# Target density of states near the Fermi level within crystals of space group Fm-3m

Among 10 crystals of space group Fm-3m, the search looks for a density of states near the Fermi level of 0.75 states/eV per atom, within 0.03 states/eV per atom. Each candidate is calculated in turn with PBE in SIESTA. All crystal structures had first been relaxed with PBEsol.

Already available for all candidates is the mean atomic mass:

```
candidate  mean atomic mass (u)
La2TiMnO6                    48
LiPt7                       172
Sr2CoMoO6                    43
Fe3Si                        49
VInTl2F6                     69
Ni3Pd                        71
La2AlRuO6                    50
Ba2TiTaO6                    60
ScPb2PTe6                   126
Fe3Sn                        72
```

Earlier results show a pattern for crystals of space group Fm-3m. Those with a higher mean atomic mass mostly also have a higher density of states near the Fermi level, which guides the next pick.

Ba2TiTaO6 is run first and yields 0.22 states/eV per atom. Too low, so next is Fe3Sn, with its higher mean atomic mass (72 u). It comes out at 0.82 states/eV per atom. A linear estimate gives a mean atomic mass of about 71 u. The closest remaining candidate is Ni3Pd, at 71 u, with 1.62 states/eV per atom. This runs against the rule of thumb: Ni3Pd lands further from the target. Mean atomic mass is not the only factor. Being above the target, the result calls for a lower mean atomic mass. The next candidate, VInTl2F6 at 69 u, gives 0.75 states/eV per atom. The match to 0.75 states/eV per atom identifies this crystal as the one sought. Four runs were made in all.